### Target volume per atom for YPbPS (P4/mmm) and the biaxial strain in the (001) plane that gets there

Aim: find the biaxial strain in the (001) plane at which YPbPS (P4/mmm) has a volume per atom of 22.741 Å³, within 0.090 Å³. The runs use PW91 in GPAW. Only -4.5, -3, -1.5 and 0 % are on offer as run settings.

First run at 0 %: 24.548 Å³. -3 % was chosen next because stretching a crystal usually gives it more volume and the last value was too high. It comes out at 23.288 Å³. By a linear estimate the target sits at about -4.3 %, so the next run is at the nearest available setting, -4.5 %. Result: 22.685 Å³. This meets the target of 22.741 Å³ to within the tolerance, and the search ends.